Which share of Pt replaced by Al gives ThPt3 (P6_3/mmc) a maximum zone-centre vibration frequency of 265.5 cm⁻¹ within 7.0 cm⁻¹? Runs with MACE-MPA-0 in MACE answer this. Calculations can be run at 0, 33.3, 66.7, 83.3 and 100 % and at no other settings.

At 0 % the value is 140.0 cm⁻¹. The first run used the extreme setting, and its value was too low, so only settings on one side remain. Next is 66.7 %, giving 285.3 cm⁻¹. The runs at 0 % and 66.7 % bracket the target. Next, 33.3 % between them, giving 266.6 cm⁻¹. With 266.6 cm⁻¹ at 33.3 %, the target of 265.5 cm⁻¹ is met after three runs.